# Finding the right minimum direct gap among crystals that contain aluminium

We have 15 crystals that contain aluminium to choose from. We want one with a minimum direct gap of 1.672 eV, give or take 0.200 eV. Each candidate is calculated in turn with PW91 in ABINIT. The crystal structures were relaxed beforehand with a different method, PBE. Here is the mean atomic mass of each candidate. These values are already known.

| candidate | structure | mean atomic mass (u) |
|---|---|---|
| AlInO3 | R3c | 37.96 |
| Sc3AlN4 | Cmmm | 27.23 |
| YAlO3 | cubic perovskite | 32.78 |
| AlGaInP3 | P3m1 | 50.74 |
| InAlSb2 | R3m | 96.33 |
| Sc2AlGaIn2N6 | Pm | 41.69 |
| VAlC2 | R3m | 25.49 |
| Al2AsP | R3m | 39.96 |
| AlBiO3 | R3m | 56.79 |
| AlIn3O6 | R3 | 46.74 |
| GaAlN2 | Pm | 31.18 |
| Al3GaO6 | R-3 | 24.67 |
| AlGaIn2P4 | P-42m | 56.28 |
| KAlF4 | I-4m2 | 23.68 |
| YAlO3 | P6_3/mmc | 32.78 |

To choose, we use what earlier results show for crystals that contain aluminium. Those with a higher mean atomic mass mostly have a smaller minimum direct gap.

First candidate: Al3GaO6. Its minimum direct gap is 4.609 eV. That is too high. So next we pick a crystal with a higher mean atomic mass: AlGaIn2P4, at 56.28 u. It gives 1.119 eV. From the last two results, a straight line points to a mean atomic mass of roughly 51.27 u. We take AlGaInP3, with 50.74 u, as the closest. It gives 0.951 eV. This is further from the target than before, even though AlGaInP3 was chosen by the rule of thumb. Clearly the mean atomic mass is not the only thing that matters. We keep going. We are below the target. So we look for a lower mean atomic mass. Sc2AlGaIn2N6, at 41.69 u, gives 1.722 eV. It meets the target within the tolerance. We have found our crystal.